Using PBEsol in PySCF, I searched for the strain along [111] under uniaxial stress at which the minimum direct gap of SrTiO3 (cubic perovskite) equals 1.969 eV, within a tolerance of 0.020 eV. For the structures themselves, I relied on an earlier relaxation with LDA. The calculations can only be carried out at -4.5, -3, -1.5 and 0 %, so the answer is limited to these settings.

A first run at 0 % gave a value of 2.196 eV.

With the extreme setting of the first run giving too high a result, every remaining candidate lay on a single side of it. Of these, -3 % was tried next, and the calculation returned 1.966 eV.

With this result the target is met within the tolerance, after two runs.

An interpolation between the runs puts the setting for exactly 1.969 eV at about -2.96 %.